## Memo: strain along [11-20] under uniaxial stress needed to reach a target density for V2AlC (P6_3/mmc)

The task is to locate the strain along [11-20] under uniaxial stress at which V2AlC (P6_3/mmc) reaches a density of 5.169 g/cm³, with a tolerance of 0.005 g/cm³. Calculations were done with LDA in CP2K 2026.2. Runs are available only at -1.2, 0, +1.2 and +2.4 %.

The first run, at 0 %, gives 5.135 g/cm³. Current result: too low. It is known that stretching a crystal usually lowers its density. That points to −1.2 %, which gives 5.171 g/cm³. Since this is within tolerance, the search ends after two runs. For reference, interpolation gives about −1.13 % as the setting for exactly 5.169 g/cm³.